### Pressure and the minimum direct gap of AlCuO2 (P6_3/mmc)

The aim was to find the pressure at which the minimum direct gap of AlCuO2 (P6_3/mmc) reached 3.82 eV, within 0.01 eV. Each run was an HSEsol calculation in VASP 6.6.1. Before these calculations, all structures were relaxed with PBEsol. Runs were possible only at 0, 4, 8 and 12 GPa.

The starting point was 0 GPa, where the value came out as 3.88 eV. Starting from an extreme setting gave a value that was too high. With every remaining setting on one side, 4 GPa was tried next, and the result was 3.85 eV. The straight line through the two latest points met the target at about 8.0 GPa. At 8 GPa, the nearest available setting, the result was 3.82 eV. The result matched the target of 3.82 eV within the tolerance, and no further runs were made.